Which of the crystals that contain manganese has the wanted transverse speed of sound

Among 14 crystals that contain manganese, we search for a transverse speed of sound of 2.7 km/s, with a tolerance of 0.1 km/s. The transverse speed of sound is calculated for one candidate after another, with r2SCAN in VASP.

For each candidate, the mean atomic mass is known in advance. The values are listed here.

| candidate | structure | mean atomic mass (u) |
|---|---|---|
| Mn3Sn | Cu3Au type | 71 |
| Mn3BeSe4 | P-43m | 61 |
| MnPt | R-3m | 125 |
| MnSi | CsCl type | 42 |
| MnS | R-3m | 43 |
| MnSe | zinc blende | 67 |
| MnF2 | rutile | 31 |
| MnCu3 | Cu3Au type | 61 |
| CsMnF3 | cubic perovskite | 49 |
| MnPt | P4/mmm | 125 |
| MnSi2 | P4/mmm | 37 |
| MnCo2Ge | Heusler | 61 |
| MnS | rock salt | 43 |
| Mn3Si | Cu3Au type | 48 |

For crystals that contain manganese, earlier results show that the mean atomic mass and the transverse speed of sound mostly move in opposite ways. So a higher mean atomic mass points to a lower transverse speed of sound. I chose candidates with this in mind. The search begins with MnPt (P4/mmm). Its transverse speed of sound is 2.4 km/s. The value is too low, so the next crystal needs a lower mean atomic mass. We try Mn3Sn (71 u) and get 2.4 km/s. The result is below the target. The next candidate should have a lower mean atomic mass. We choose Mn3BeSe4, at 61 u. It gives 2.3 km/s. The result for Mn3BeSe4 moved away from the target. This goes against the rule of thumb. So mean atomic mass is not all that counts. We continue the search. Since the result is too low, we look for a lower mean atomic mass. Mn3Si has 48 u. Its result is 3.9 km/s. The result is above the target. The next candidate should have a higher mean atomic mass. We choose CsMnF3, at 49 u. It gives 2.6 km/s. This is within the tolerance. So this crystal is the one, found after five runs.